A screen of crystals with the half-Heusler structure by density of states near the Fermi level

We looked for a crystal among 8 crystals with the half-Heusler structure whose density of states near the Fermi level is 0.521 states/eV per atom, with a tolerance of 0.020 states/eV per atom. Each candidate was calculated in turn with PBE in VASP 6.6.1. The structures we used were relaxed beforehand with a different method, PBEsol.

Here is the mean atomic mass of each candidate, which is known before the search starts.

| candidate | mean atomic mass (u) |
|---|---|
| NiPtSi | 94.0 |
| VNiP | 46.9 |
| CrNiSb | 77.5 |
| MnNiSb | 78.5 |
| VNiSi | 45.9 |
| TaNiSi | 89.2 |
| ZnNiSb | 81.9 |
| MnPtAs | 108.3 |

To pick candidates, we used a trend from earlier results for crystals with the half-Heusler structure. There, a higher mean atomic mass mostly comes with a lower density of states near the Fermi level. First we calculated TaNiSi: 0.711 states/eV per atom. The result is too high. NiPtSi, with a mean atomic mass of 94.0 u, is a candidate with a higher mean atomic mass, and it gives 0.512 states/eV per atom. This crystal fits the target of 0.521 states/eV per atom, and the search ends after two runs.